We look for a crystal among 8 crystals that contain chlorine whose minimum direct gap is 2.4 eV, to within 0.1 eV. Each candidate is calculated in turn with PBE0, using PySCF. Before these calculations, all structures were relaxed with PBE+D3(BJ). Known values of the mean atomic mass for the candidates are collected in this table.

```
candidate          mean atomic mass (u)
HfTiN2Cl2 (Pmm2)                     54
ZnPbNCl (P3m1)                       81
AlCl3 (C2/m)                         33
ZnCdNCl (P3m1)                       57
TiSnN2Cl2 (Pmm2)                     44
BiTeCl (P6_3mc)                     124
LiAlCl4 (P-4m2)                      29
Al2Se2BrCl (Pmm2)                    55
```

Among crystals that contain chlorine, a higher mean atomic mass has mostly gone together with a smaller minimum direct gap in earlier results. The search uses this as a guide.

1. The first candidate is AlCl3, and its minimum direct gap comes out as 7.4 eV.
2. This is too high, so a crystal with a higher mean atomic mass is next: BiTeCl, whose mean atomic mass is 124 u. It gives 2.4 eV.

Since this is within the tolerance of the target, no further crystals need to be examined.